Screening crystals of space group I4mm for a target value of the mean nearest-neighbour distance

From 10 crystals of space group I4mm, a crystal is to be identified whose mean nearest-neighbour distance is 2.13 Å, within 0.03 Å. The mean nearest-neighbour distance is obtained one candidate at a time from PBE calculations in SIESTA.

For each candidate, the already known mean atomic mass is listed below.

\begin{tabular}{lr}
\hline
candidate & mean atomic mass (u) \\
\hline
TaSiGe & 93.9 \\
CoNiIrSi6 & 53.2 \\
TaNbSe5 & 95.5 \\
ZrWO5 & 50.7 \\
LiLa3In4 & 110.4 \\
LuYMgO4 & 50.3 \\
Ba4ICl3F4 & 71.5 \\
HfTi2N2O & 53.0 \\
BaInNi2Ge & 88.4 \\
NbNiWSi6 & 56.0 \\
\hline
\end{tabular}

Among crystals of space group I4mm, a higher mean atomic mass has in earlier results mostly gone with a larger mean nearest-neighbour distance, and the search is guided accordingly. Starting with NbNiWSi6, the calculated mean nearest-neighbour distance is 2.48 Å. To lower the result, the search moves to a lower mean atomic mass: ZrWO5, with 50.7 u, gives 1.89 Å. A straight line through the last two results puts the target at a mean atomic mass of about 52.9 u. Of the crystals left, HfTi2N2O comes nearest, with 53.0 u. It gives 2.12 Å. As this agrees with the target value of 2.13 Å within the tolerance, this crystal is the one sought.